The pressure at which MoSeO2 (P4/mmm) reaches the target volume per atom

This search looks for the pressure at which the volume per atom of MoSeO2 (P4/mmm) equals 17.0 Å³, with a tolerance of 0.1 Å³. The calculations are done with PET-OMat-S in UPET 0.3.1. The accessible settings are limited to 0, 5, 10 and 15 GPa.

The first run, at 0 GPa, gives 18.3 Å³. The current result is too high, and pressure lowers the volume per atom. This points to 5 GPa as the next setting. The run there gives 17.6 Å³.

By a linear estimate from the two most recent runs, the target lies at about 9.3 GPa. At 10 GPa, the nearest available setting, the result is 17.0 Å³. The target was 17.0 Å³. This result is within the tolerance, so no further run is needed.